Using LDA in SIESTA 5.4.2, we calculate the band gap of candidates from a set of 10 films with (001) faces that contain oxygen, one at a time, until one lies within 0.20 eV of 2.18 eV.

The table below lists the mean nearest-neighbour distance of each candidate, taken from earlier calculations.

```
candidate,crystal structure,film,mean nearest-neighbour distance (Å)
IrO2(001),rutile,4.8 Å,1.88
Hf3Si2O10(001),–,"8 Å, Si at the surface",1.82
Hf3Ta2O10(001),–,"8 Å, Ta at the surface",1.94
MgO(001),rock salt,12.6 Å,2.08
SnO2(001),Pbcn,5.3 Å,2.01
ZrTiO4(001),I4_1/a,10.4 Å,1.87
Mg2ZnSnO4(001),–,"12 Å, Sn at the surface",2.08
CdO(001),rock salt,7.0 Å,2.32
TiWO4(001),P-42_1m,11.6 Å,1.91
CaSO4(001),Cmcm,3.5 Å,1.64
```

Among films with (001) faces that contain oxygen, a larger mean nearest-neighbour distance mostly goes with a smaller band gap, according to earlier results. That helps us decide which candidate to try.

First we calculate TiWO4(001) and get 0.00 eV. The value is below the target, so we go to a smaller mean nearest-neighbour distance. CaSO4(001), with 1.64 Å, gives 5.18 eV. From a straight line through the last two results, the target should sit at a mean nearest-neighbour distance of about 1.80 Å. Hf3Si2O10(001), with 1.82 Å, is the nearest remaining candidate and gives 3.21 eV. The value is above the target, so we go to a larger mean nearest-neighbour distance. IrO2(001), with 1.88 Å, gives 0.00 eV. A linear estimate from the last two results points to a mean nearest-neighbour distance of roughly 1.84 Å. The closest candidate left is ZrTiO4(001), at 1.87 Å, which gives 3.07 eV. The search stops here with no hit. Judging from the results and the selection rule, the mean nearest-neighbour distance of the wanted crystal should lie between 1.87 Å and 1.88 Å, and no candidate left on the list has a mean nearest-neighbour distance in that window. For reference, the nearest value came from ZrTiO4(001): 3.07 eV.